Adjusting the band gap of Si3Ge2SnN8 (C2/m) by varying the strain along [100] under uniaxial stress

Here the aim is to adjust the strain along [100] under uniaxial stress until the band gap of Si3Ge2SnN8 (C2/m) comes within 0.02 eV of 2.15 eV. Each run is a calculation with HSE06@PBE in GPAW 26.7.0. The geometry of each crystal was fixed in advance by a relaxation with PBEsol. In the present case, a calculation can be run at 0, +1.2, +2.4 and +3.6 % only.

We begin at 0 % and obtain 2.49 eV. Since the first run sat at the edge of the available settings and its value was too high, the remaining settings all lie on one side. Of these, +2.4 % is tried next and gives 2.26 eV.

The last two runs define a straight line, which crosses the target at approximately +3.5 %. At the nearest available setting, +3.6 %, we obtain 2.16 eV. This is within the tolerance of the target, so the search ends here after three runs.